Using PW91 in GPAW 26.7.0, the mean nearest-neighbour distance is calculated candidate by candidate until one of the 11 crystals of space group I-4m2 comes within 0.0070 Å of 2.5812 Å. Below, each candidate is shown with its mean atomic mass, which is available in advance.

```
candidate   mean atomic mass (u)
Ga3As2P                    65.00
GaSi                       48.90
In3As2P                    87.55
Al3As2N                    40.80
Al2GaSb2As                 73.69
SiGe                       50.36
Al3SbAs2                   58.76
AlIn2As3                   80.23
TiSi                       37.98
InSi                       71.45
Al2InSb2As                 81.20
```

Within crystals of space group I-4m2, earlier results point to a larger mean nearest-neighbour distance for those with a higher mean atomic mass, in most cases. This serves as a guide in the search.

First in line is Al3As2N, with a mean nearest-neighbour distance of 2.2321 Å. The result falls short of the target. Moving to a higher mean atomic mass, the next candidate is AlIn2As3 (80.23 u), which gives 2.5816 Å. This is the crystal that was looked for, so the search ends here.